Target: a maximum zone-centre phonon frequency without LO shift of 701.8 cm⁻¹ for TiN (rock salt), within 8.0 cm⁻¹. The biaxial strain in the (001) plane is varied, and each run is calculated with LDA in VASP. The available settings are limited to -4.5, -3, -1.5 and 0 %.

We start at 0 % and obtain 551.8 cm⁻¹. With the value of the first run too low at the extreme setting, the search can proceed in one direction only. It continues with −3 %, giving 653.8 cm⁻¹. Fitting a straight line to the last two runs puts the target near −4.4 %. At −4.5 %, the nearest available setting, the result is 707.3 cm⁻¹. The result meets the target of 701.8 cm⁻¹ within tolerance, so the search stops here, after three runs.